**Progress report: biaxial strain in the (11-20) plane and the in-plane stress of Mg3Sb2 (P-3m1)**

For Mg3Sb2 (P-3m1), I want to know at which biaxial strain in the (11-20) plane the in-plane stress equals 0.634 GPa to within 0.080 GPa. I run VASP with r2SCAN at a series of settings to find out. My runs are restricted to -1, -0.5, +0.5 and +1 %.

My first calculation was at +1 %. The result is 0.810 GPa.

The value so far was too high. Since more stretching needs more tensile stress, I moved to −0.5 %, on the side this points to, and obtained −0.419 GPa.

With the target bracketed by −0.5 % and +1 %, I chose +0.5 % between them. The result is 0.409 GPa.

Neither +0.5 % nor +1 % gives a result within the tolerance, although they are neighbouring settings and the target of 0.634 GPa lies between their results. The nearest I can get is +1 %, with 0.810 GPa. By a straight line between the two results, the target would be reached at about +0.78 %.